Setting the biaxial strain in the (0001) plane so that BN (P-6m2) has the required minimum direct gap

We seek the biaxial strain in the (0001) plane at which BN (P-6m2) has a minimum direct gap of 3.973 eV (tolerance 0.010 eV). The minimum direct gap is calculated with GFN1-xTB, using tblite. Restrict the search to -1.6, -0.8, 0, +0.8 and +1.6 %, since these are the only settings at which runs can be carried out.

Run 1 at −0.8 %: 4.035 eV.

The result is too high. To find the direction a second run is needed: at 0 % it gives 3.972 eV. That is close enough to the target, so we stop here.